The mean nearest-neighbour distance of Cs3La3Si2I4 (Cc) should come to 3.2520 Å, within 0.0004 Å. The question is which biaxial strain in the (001) plane achieves this. Runs with PBE in the unnamed plane-wave code are used to find out. The search is limited to -0.5, 0, +0.5 and +1 %. Runs cannot be made at any other setting.

The opening run uses 0 %. It yields 3.2495 Å. So far the result is too low. Since stretching a crystal usually moves its atoms apart, the search moves to +1 %. That run gives 3.2547 Å.

The last two runs suggest, on a straight line, a setting of about +0.48 %. The nearest available one is +0.5 %. At +0.5 %, the value is 3.2522 Å. That is close enough to 3.2520 Å. No further runs are needed.